Which of 14 crystals that contain tungsten has a mean nearest-neighbour distance of 2.18 Å, within 0.03 Å? To answer this, the mean nearest-neighbour distance is calculated with PBEsol in the unnamed code for one candidate after another.

The table below lists the mean atomic mass of each candidate, which is already known.

```
candidate  structure  mean atomic mass (u)
Nb5WMo4       P4/mmm                103.22
TaW2Mo         F-43m                161.15
WMoSi2Ge2       P4mm                 80.20
AgW3            Cmmm                164.85
W18O49          P2/m                 61.09
WMoC2           Imm2                 75.95
HfWMoC2          R3m                 96.46
YbWSnO6         P4mm                 63.51
ZrWN            P3m1                 96.36
WMoGe4        P4/mmm                 95.05
HfWS4           Imma                 81.76
AlCu2W        P4/mmm                 84.48
W3TeO12         Pmm2                 54.44
Ti3W3Sb2         R32                117.33
```

Earlier results for crystals that contain tungsten show that those with a higher mean atomic mass mostly have a larger mean nearest-neighbour distance. This guides the choice of candidates.

Starting with Ti3W3Sb2, the calculated mean nearest-neighbour distance is 2.60 Å.

That is too high. A candidate with a lower mean atomic mass is needed, so WMoC2 (75.95 u) comes next and gives 2.18 Å.

This is the crystal the search was looking for.